At which biaxial strain in the (0001) plane does the density of MgZnO2 (P3m1) come to 4.223 g/cm³, within 0.007 g/cm³? This is determined with rSCAN in VASP. Runs exist for -1.5, 0, +1.5 and +3 % and for no other setting.

We start at 0 %, which gives 4.291 g/cm³. As stretching a crystal usually lowers its density and the result so far is too high, the search moves to +3 %, giving 4.224 g/cm³. This is within tolerance of the target, and the search ends.